Search over number of layers for MoS2 (P6_3/mmc): the band gap should come to 1.21 eV within 0.05 eV. Calculations: PBE, CP2K. The crystal structures had been relaxed with PBE+D3(BJ) before these calculations. Only the settings 1, 2, 3 and 5 layers are open for runs.

Run 1 at 1 layer yields 1.80 eV.

The first run used a setting at one end of the available range, and its value came out too high. Only settings on one side remain, so the next run uses 2 layers. It gives 1.22 eV. This meets the target within the tolerance, and no further runs are needed.